## Tuning the volume per atom of MgZnO2 (P3m1) by strain along [0001] under uniaxial stress

Which strain along [0001] under uniaxial stress gives MgZnO2 (P3m1) a volume per atom of 12.467 Å³, within 0.010 Å³? Runs with PBE in SIESTA 5.4.2 settle it. Only -2, -1, 0, +1 and +2 % are available as settings for the runs.

A first calculation at -1 % yields 12.308 Å³. The value so far is too low. Since stretching a crystal usually gives it more volume, the next setting is +1 %, which gives 12.407 Å³.

A straight line through the last two runs reaches the target near +2.2 %. The nearest available setting is +2 %, which gives 12.465 Å³. That meets the target 12.467 Å³ within the tolerance. Search complete after three runs.